The question was at which pressure the Fermi velocity of Co3Pt (Cu3Au type) would reach 3.42 ×10⁵ m/s, within 0.01 ×10⁵ m/s, and we answered it with PBEsol calculations in GPAW. Only the settings 0, 5, 10, 15 and 20 GPa are admissible for the calculations.

To begin with we ran at 0 GPa, and the result was 3.30 ×10⁵ m/s. That first run, at the outermost setting, gave a value that was too low. Nothing lay past it, so we went the other way to 10 GPa, and the result was 3.37 ×10⁵ m/s. Joining the last two results with a straight line pointed to about 17.1 GPa for the target. The run at 15 GPa, the nearest available setting, gave 3.40 ×10⁵ m/s. Going by a straight line through the two latest results, the target sat at roughly 18.3 GPa. The closest setting on offer was 20 GPa, which came out at 3.42 ×10⁵ m/s. That landed within the tolerance, which ended the search.